Which of 13 crystals of three elements has a mean nearest-neighbour distance of 2.33 Å, within 0.03 Å? We answer this one candidate at a time. Each calculation uses PBE in VASP. The table below lists the known mean atomic mass of each candidate.

```
candidate          mean atomic mass (u)
In3BN4 (Cmc2_1)                   51.41
CoNi3Si8 (Pm-3m)                  38.31
Ca3ZnO4 (Pm-3m)                   31.20
MgPbS2 (P4/mmm)                   73.91
Mn2FePt9 (P4/mmm)                160.12
Nb2CN (Pmm2)                      52.96
Fe9Pt2Ge (Cmmm)                   80.45
InFeO3 (P6_3/mmc)                 43.73
LuY3N4 (Pm-3m)                    62.21
TiNb3Ru4 (Cmmm)                   91.36
PdRuSi4 (P4/mmm)                  53.30
LuY2N3 (Immm)                     65.80
Ni2SiAs (Pmn2_1)                  55.10
```

We limit the rule to crystals of three elements. For these, earlier results show that a higher mean atomic mass mostly means a larger mean nearest-neighbour distance. The next candidate is chosen accordingly.

The search begins with In3BN4. It gives 1.87 Å.

Too low. The next candidate needs a higher mean atomic mass. We take TiNb3Ru4, at 91.36 u. The result is 2.68 Å.

The last two results define a straight line. It reaches the target at a mean atomic mass of roughly 74.10 u. The nearest candidate left is MgPbS2, at 73.91 u, which gives 2.85 Å.

MgPbS2 breaks the rule of thumb. Its result moved away from the target. The mean atomic mass does not settle the matter alone. We keep searching. To bring the value down, the next crystal needed a lower mean atomic mass. I took Nb2CN, with 52.96 u, and the result was 2.24 Å.

Draw a straight line through the last two points. It meets the target near a mean atomic mass of 56.05 u. Ni2SiAs is closest, at 55.10 u, and yields 2.33 Å.

This matches the target of 2.33 Å. The crystal sought is found after five runs.